### Data on GaIn3Se4 (Pm): share of Se replaced by S and the resulting maximum zone-centre vibration frequency

Runs with PET-OMat-S+D3(BJ) in UPET are used to find the share of Se replaced by S at which GaIn3Se4 (Pm) has a maximum zone-centre vibration frequency of 292.74 cm⁻¹, to within 4.00 cm⁻¹. Calculations are available only at the following settings: 0, 25, 50, 75 and 100 %.

Starting at 100 %, the result is 322.16 cm⁻¹. The search proceeds to 75 % and obtains 309.35 cm⁻¹. This follows from the first run, made at the edge of the range, having returned too high a value, which left only one side to explore.

On a straight line through the two latest runs, the target falls at about 43 %. At 50 %, the nearest setting, the value is 294.34 cm⁻¹. As this falls within the tolerance, the search is complete.